### Which of the crystals of three elements has the wanted longitudinal speed of sound

We search 12 crystals of three elements for a longitudinal speed of sound of 2.5 km/s, within 0.1 km/s. Candidates are calculated one by one with PBEsol in the unnamed plane-wave code.

We already know the mean nearest-neighbour distances from earlier calculations. They are:

| candidate | structure | mean nearest-neighbour distance (Å) |
|---|---|---|
| ZrTiGe | R3m | 2.543 |
| GaAl3As4 | P3m1 | 2.453 |
| ScPdSi | P-62m | 2.588 |
| Sr5Br8Cl2 | P4/n | 3.031 |
| GaAgTe2 | I-42d | 2.663 |
| Al2PN | Pmn2_1 | 2.018 |
| Zn6Se5S | C2/m | 2.567 |
| TaMoSi | Fmmm | 2.551 |
| ThRb2F6 | P-62m | 2.431 |
| GaAlSb2 | R3m | 2.652 |
| K2SeS2 | Cmc2_1 | 2.633 |
| In2IBr | C2/m | 3.102 |

In crystals of three elements, a larger mean nearest-neighbour distance tends to come with a lower longitudinal speed of sound. Earlier results show this, and it steers the next pick.

The first candidate is K2SeS2. Its longitudinal speed of sound comes out as 3.7 km/s.

The value is too high. Next comes GaAgTe2, whose mean nearest-neighbour distance is larger, at 2.663 Å. It gives 3.5 km/s.

We need to come down, so we choose Sr5Br8Cl2, whose mean nearest-neighbour distance is larger, at 3.031 Å. This gives 3.4 km/s.

Since the value is too high, the next candidate has a larger mean nearest-neighbour distance. That is In2IBr, with 3.102 Å. Its result is 2.5 km/s.

This crystal fits. No further candidate is needed.